We seek the biaxial strain in the (001) plane at which Zn2SeS (P-4m2) has a band gap of 1.45 eV, to within 0.01 eV, and we use PBEsol in ABINIT to find it. We can run the calculation only at 0, +1, +2 and +3 %.

The first run, at 0 %, gives 1.54 eV. With the first run at the outermost setting and its value too high, all remaining settings lie on a single side. The calculation therefore continues with +1 %, which yields 1.53 eV. Still short of the target after a step in the right direction, we go on to +3 % and obtain 1.37 eV. A straight line through the last two runs reaches the target at about +2.0 %. The nearest available setting is +2 %, and it gives 1.45 eV. The value falls within the tolerance, which concludes the search.

For reference, the next table gathers all of these runs in the sequence in which they were performed.

| strain (%) | band gap (eV) |
|---|---|
| 0 | 1.54 |
| 1 | 1.53 |
| 3 | 1.37 |
| 2 | 1.45 |